## Which of the crystals that contain tin reaches a target volume per atom

Calculations with r2SCAN, run in the unnamed code, are made one candidate at a time to find which of 10 crystals that contain tin reaches a volume per atom of 16.111 Å³, within 0.400 Å³.

The candidates and their known values of the mean atomic mass are given below.

| candidate | structure | mean atomic mass (u) |
|---|---|---|
| Ge7Sn | P3m1 | 78.39 |
| SrTi2SnO6 | P4/mmm | 39.81 |
| Pt2Sn | I4/mmm | 169.62 |
| NiCuSn8 | C222 | 107.19 |
| Ag2SnSeS2 | Cmc2_1 | 79.59 |
| Si3SnPbC3 | Pm | 55.77 |
| Co3Ni3Sn4TeS3 | Cm | 75.11 |
| PtSn | P6/mmm | 156.90 |
| BaSrHfSnO6 | P4/nmm | 61.81 |
| Sn2O | CdI2 type | 84.47 |

Within crystals that contain tin, those with a higher mean atomic mass have mostly shown a larger volume per atom in earlier results, and this guides the search.

For Ge7Sn, the first candidate, the calculated volume per atom is 24.327 Å³. Too high. A lower mean atomic mass should help, so Si3SnPbC3 (55.77 u) comes next and yields 16.095 Å³. With this result, the search has found its crystal after two runs.